Search over share of In replaced by Al for In4SbAsP2 (Pm). Target lattice parameter c: 6.9785 Å ± 0.0200 Å. Method PBEsol, program VASP. The available settings are 0, 25, 50, 75 and 100 %, and no others can be run.

The starting run, at 25 %, yields 7.3811 Å. Above target. One run does not show which way to go, so 0 % is tried next: 7.4783 Å.

Direction reversed. Run at 50 % returns 7.2157 Å. Straight-line estimate: 95 %. Next run at 100 %, the nearest available, returns 6.9834 Å. That meets the target of 6.9785 Å within tolerance. Search closed after four runs.